For TiTaMo2 (Imm2), the biaxial strain in the (100) plane giving a density of 10.502 g/cm³ within 0.010 g/cm³ is searched for, using SevenNet-0 as implemented in SevenNet 0.13.0. The settings considered here are restricted to 0, +1, +2 and +3 %.

An initial run is made at 0 % and results in 10.574 g/cm³.

It is known that stretching a crystal usually lowers its density. With the current value too high, the calculation was therefore repeated at +1 %, which yielded 10.503 g/cm³. This lies within the tolerance, and the search was concluded after two runs.